### Screening crystals of space group P-43m by transverse speed of sound

Among 14 crystals of space group P-43m, I looked for one with a transverse speed of sound of 1.32 km/s, within 0.10 km/s, calculating the transverse speed of sound with PET-MAD-S 1.6 in UPET for one candidate at a time. Each candidate's mean atomic mass, known in advance, is given below:

| candidate | mean atomic mass (u) |
|---|---|
| Mg4TiN4 | 22 |
| Cs4SnS4 | 87 |
| GaIn3Sb4 | 113 |
| B4SbAs3 | 49 |
| Rb4SnS4 | 65 |
| Hg4SeS3 | 122 |
| K4SnS4 | 45 |
| Al3GaSb4 | 80 |
| Zn3As2P4 | 52 |
| In4Sb3P | 107 |
| LiBF4 | 16 |
| Mg4CuAu3Sn4 | 102 |
| Al3GaP4 | 34 |
| Mg4SnN4 | 30 |

The search was guided by a trend seen in earlier results for crystals of space group P-43m, namely that a higher mean atomic mass mostly comes with a lower transverse speed of sound.

For Zn3As2P4, the first candidate, the result was 2.20 km/s. That is too high, so I took a crystal with a higher mean atomic mass next: Cs4SnS4, with a mean atomic mass of 87 u. It gave 1.55 km/s. On a straight line through the two latest results, the target corresponds to a mean atomic mass of about 99 u. Among the remaining crystals, Mg4CuAu3Sn4 is closest at 102 u. It gave 2.11 km/s. The value for Mg4CuAu3Sn4 departed from the target rather than approaching it. The mean atomic mass therefore cannot be all that matters, but the search continued. To bring the value down, the next crystal needed a higher mean atomic mass. I took Hg4SeS3, with 122 u, and the result was 1.28 km/s. This is the crystal sought. The search took four runs in total.